Calculations with PET-OMat-S in UPET 0.3.1, one candidate at a time, are used to find which of 11 crystals that contain lithium has a minimum optical phonon frequency of 61.7 cm⁻¹, allowing 5.0 cm⁻¹.

Previous calculations supply the starting point here, namely the bulk modulus of each candidate:

| candidate | structure | bulk modulus (GPa) |
|---|---|---|
| LiAl3Ni12 | P4/mmm | 171 |
| Li2VMn3O8 | C2/m | 111 |
| LiNbTeO6 | R3 | 112 |
| Li4ZnIn2Co | R3m | 46 |
| LiZnAsO4 | I-4 | 54 |
| LiAl2AgTe4 | I-4 | 34 |
| Li3Al2NiO6 | C2/m | 133 |
| LiMgCdPd | F-43m | 65 |
| NaLi2LaP2 | P-3m1 | 50 |
| Li4WO4 | I4/m | 77 |
| LiYGe | P6_3mc | 62 |

The choice is guided by a trend seen in earlier results for crystals that contain lithium: those with a higher bulk modulus mostly have a higher minimum optical phonon frequency as well.

1. The search starts with Li4WO4, which gives 188.0 cm⁻¹.
2. Since the value is above the target, the search moves to a crystal with a lower bulk modulus, namely LiAl2AgTe4 (34 GPa), which gives 38.7 cm⁻¹.
3. Joining the last two results with a straight line points to a bulk modulus of about 41 GPa. Among those still untried, Li4ZnIn2Co (46 GPa) is nearest, and its result is 64.2 cm⁻¹.

That falls inside the tolerance, so this is the crystal the search set out to find.